**Adjusting strain along [001] under uniaxial stress to reach a chosen uniaxial stress in Ca3SbN (Pm-3m)**

For Ca3SbN (Pm-3m), the uniaxial stress depends on the strain along [001] under uniaxial stress. Runs with PBEsol in VASP find the strain along [001] under uniaxial stress that gives 1.777 GPa, within 0.200 GPa. Calculations can be done at -1.6, -0.8, +0.8 and +1.6 % and at no other setting.

The first run, at −0.8 %, gives −1.048 GPa. Result so far: too low. From physics, more stretching needs more tensile stress. The search therefore continues with +1.6 %, which gives 1.887 GPa. The target 1.777 GPa is met within the tolerance. The search ends here. Interpolation between the runs puts exactly 1.777 GPa at about +1.510 %.